The target is an effective hole mass of 2.0 mₑ ± 0.1 mₑ. Among 11 crystals of four elements, candidates are calculated one by one using mBJ (VASP). Crystal structures were relaxed beforehand with r2SCAN.

From earlier calculations, the candidates have the following band gaps:

| candidate | structure | band gap (eV) |
|---|---|---|
| ZrHf2SnS8 | I-42m | 1.6 |
| Y2In3BN6 | Cm | 1.6 |
| MgZn5Cd2O8 | Pm | 2.2 |
| Mg2AlAgSe4 | I-42m | 2.9 |
| Al2GaIn3Sb6 | P31m | 0.7 |
| Cd3Hg3SeS5 | P3m1 | 1.1 |
| Ag4SeSO8 | F222 | 2.7 |
| SrTiAl2O6 | R32 | 2.2 |
| Hf2Sn2SeS7 | Cm | 1.0 |
| YScAl2O6 | P-3m1 | 5.4 |
| LaSc2SbO6 | R32 | 1.6 |

The selection is guided by earlier results for crystals of four elements: in these, band gap and effective hole mass mostly increase together. Initial candidate: SrTiAl2O6, with 1.5 mₑ. The last value lies below the target. Moving to a larger band gap, Mg2AlAgSe4 (2.9 eV) is calculated, and 2.0 mₑ is obtained. This crystal meets the criterion. The search ends after two runs.